Finding the right biaxial strain in the (110) plane for a chosen minimum direct gap in BaTiO3 (cubic perovskite)

At which biaxial strain in the (110) plane does the minimum direct gap of BaTiO3 (cubic perovskite) reach 1.707 eV, to within 0.010 eV? Calculations with PBE in CP2K 2026.2 can answer that. Runs are possible at 0, +0.8, +1.6 and +2.4 %, and at no other settings.

The search opens at 0 %, with a result of 1.863 eV. With the first run at a limit of the range and its value too high, the remaining candidates all lie on one side. Trying +0.8 % next gives 1.786 eV. A straight line through the last two runs reaches the target at about +1.62 %. The nearest available setting is +1.6 %, which gives 1.708 eV. That meets the target within the tolerance, so no further runs are needed.

Laid out in order, the runs described above look like this.

| strain (%) | minimum direct gap (eV) |
|---|---|
| 0 | 1.863 |
| 0.8 | 1.786 |
| 1.6 | 1.708 |